For TiCo2Mo2Si3 (Cmcm), the question is which pressure gives a mean nearest-neighbour distance of 2.3420 Å, with a tolerance of 0.0010 Å. The runs use PBE in the unnamed code. Calculations are available only at 0, 2, 4 and 6 GPa.

The calculation at 0 GPa, the first in the series, gives 2.3451 Å.

The value found up to this point is too high. Pressure usually brings the atoms closer together, so the search moves to 2 GPa, where the result is 2.3378 Å.

Neither 0 GPa nor 2 GPa gives a result within the tolerance, even though they are neighbours and the target of 2.3420 Å lies between their results. The closer one is 0 GPa, at 2.3451 Å. A straight-line estimate puts the target at about 0.8 GPa.